## Finding the pressure at which MgAg (CsCl type) reaches a target lattice parameter a

The aim is to find the pressure at which MgAg (CsCl type) has a lattice parameter a of 3.327 Å, to within 0.008 Å. I use MACE-MPA-0 in MACE. The settings I can compute are limited to 0, 4, 8 and 12 GPa.

At 12 GPa, the result is 3.176 Å. My current result is too low, and pressure usually shortens the lattice parameters. I therefore chose 8 GPa and obtained 3.215 Å. The linear estimate from the last two runs is about -3.5 GPa. I run the closest setting, 0 GPa, and get 3.332 Å. It matches the target of 3.327 Å within the tolerance. Search complete.